Which of 11 crystals of space group R3m has a minimum direct gap of 3.9 eV, within 0.1 eV? The minimum direct gap is calculated with PBE in VASP, one candidate at a time. The geometries used here were relaxed with PBEsol in an earlier step.

Known mean atomic masses of the candidates:

| candidate | mean atomic mass (u) |
|---|---|
| ScBN2 | 20.9 |
| MgZn3O4 | 35.6 |
| Sc2O3 | 27.6 |
| ScAlN2 | 25.0 |
| Zn5Se2S3 | 58.1 |
| PtSn3SeS7 | 71.2 |
| GeSiC2 | 31.2 |
| AlB4N5 | 14.0 |
| Ti3CO8 | 23.6 |
| HgPb3Te3Se | 160.5 |
| ScGaN2 | 35.7 |

Among crystals of space group R3m, earlier results link a higher mean atomic mass to a smaller minimum direct gap in most cases. The search uses this. First calculated is Sc2O3: 3.6 eV. Below the target. Next is AlB4N5, whose mean atomic mass is lower at 14.0 u, giving 3.9 eV. This crystal is the one sought, and the search ends.